The aim is to find, among 11 crystals that contain germanium, a crystal whose band gap is 1.1 eV, to within 0.1 eV. Candidates are calculated one after the other using rMGGAC in VASP 6.6.1. Each crystal structure had first been relaxed with r2SCAN, and these calculations build on that. For every candidate, the mean atomic mass is known in advance. Here it is:

| candidate | structure | mean atomic mass (u) |
|---|---|---|
| MgCdGe | half-Heusler | 69.78 |
| SiGe5 | P3m1 | 65.21 |
| GeC | wurtzite | 42.32 |
| GeSiC2 | P3m1 | 31.18 |
| ZnGeO3 | R-3 | 37.20 |
| SiGe | zinc blende | 50.36 |
| Ba2GeO4 | I4/mmm | 58.76 |
| Mg2Ge | antifluorite | 40.41 |
| Ge5C | P3m1 | 62.53 |
| ZnAu2GeTe2Se2 | P1 | 118.14 |
| Zr2SiGeO8 | I-4m2 | 34.26 |

Earlier results for crystals that contain germanium show that those with a higher mean atomic mass mostly have a smaller band gap, which helps guide the choice.

The first candidate is MgCdGe, and its band gap comes out as 0.4 eV. Since the result is below the target, a crystal with a lower mean atomic mass comes next. Ba2GeO4, at 58.76 u, gives 3.6 eV. A straight line through the last two results puts the target at a mean atomic mass of about 67.37 u. Of the candidates left, SiGe5 comes nearest, at 65.21 u, and gives 1.1 eV. That is close enough to 1.1 eV, which makes this the crystal the search was after.